# Crystals of three elements: screening for a given volume per atom

The question is which of 14 crystals of three elements has a volume per atom of 11.1 Å³, within 0.6 Å³. I calculated candidates one at a time using CHGNet 0.3.0 in the chgnet package. This table gives the mean atomic mass of each candidate, known before the search.

| candidate | structure | mean atomic mass (u) |
|---|---|---|
| GaAl3N4 | Pm-3m | 26 |
| MgVO3 | cubic perovskite | 25 |
| NbInO4 | Cmmm | 45 |
| FeCo2Pd | I4/mmm | 70 |
| Ga4SbAs3 | R3m | 78 |
| GdPtBi | half-Heusler | 187 |
| Rb3NaH4 | Pmmm | 35 |
| WPbO5 | I4mm | 67 |
| Ta2CoO6 | C2/m | 57 |
| Zn5CoO6 | P3m1 | 40 |
| ZnCdO2 | P4/mmm | 52 |
| LuFeO3 | P6_3cm | 56 |
| Ti3VO6 | R3 | 29 |
| NbAlO4 | C2/m | 31 |

The choice follows a trend seen earlier among crystals of three elements, where a higher mean atomic mass mostly goes with a larger volume per atom.

The first candidate is GdPtBi, and its volume per atom comes out as 26.2 Å³. To bring the value down I chose Ga4SbAs3, with a lower mean atomic mass (78 u). It gives 25.2 Å³. That is too high, so next is a crystal with a lower mean atomic mass: MgVO3, with 25 u. It gives 11.0 Å³. That matches the target of 11.1 Å³ within the tolerance, so this crystal is the one, found after three runs.